# Finding the biaxial strain in the (0001) plane that gives Zn2NCl (P3m1) a chosen volume per atom

The aim is to find the biaxial strain in the (0001) plane at which Zn2NCl (P3m1) has a volume per atom of 17.533 Å³, within 0.040 Å³. The runs use SevenNet-0+D3(BJ) in SevenNet. The possible settings are 0, +1, +2 and +3 %. Values between them were not calculated.

The first run is made at 0 %. The result is 17.051 Å³.

The result so far was too low. Since stretching a crystal usually gives it more volume, the next run used +2 %. It gave 17.538 Å³.

The value is within the tolerance of the target, so the search stopped.